At what biaxial strain in the (0001) plane does the mean nearest-neighbour distance of Si2Ge3Pb (P3m1) reach 2.4811 Å, within 0.0005 Å? Calculations with PBE in GPAW answer this question. Runs are possible at 0, +0.75, +1.5 and +2.25 % and at no other setting.

At +1.5 %, the calculation yields 2.4885 Å.

The value so far is too high. It is known that stretching a crystal usually moves its atoms apart. The next setting is therefore 0 %, on the side this points to. It gives 2.4813 Å.

This meets the target of 2.4811 Å within the tolerance. The search stops after two runs.